At which biaxial strain in the (100) plane does the band gap of TiO2 (P4_2/mnm) reach 1.83 eV, within 0.01 eV? This was determined by PBE calculations in VASP. Results can be obtained at -3, -1.5, 0, +1.5 and +3 %, but not at intermediate or further settings.

The first run, at +1.5 %, gives 1.80 eV.

Being below the target, the first value does not by itself indicate how to proceed, so 0 % is tried next and gives 1.82 eV. The tolerance is satisfied with this run, which concludes the search after two runs.